Our target is a density of states near the Fermi level of 0.551 states/eV per atom for CuO (P4_2/mmc), with a tolerance of 0.006 states/eV per atom. The setting we vary is the share of O replaced by N, and each run uses PBE in Quantum ESPRESSO. In this workflow the setting can take the values 0, 6.25, 12.5 and 25 % and nothing in between.

The search begins with a run at 0 %, which gives 0.586 states/eV per atom. The first run used the setting at one end of the available range, and its result was too high. That leaves only the settings on one side, so the workflow moves on to 6.25 %, which gives 0.554 states/eV per atom. With that, the target is reached within the tolerance and the workflow stops.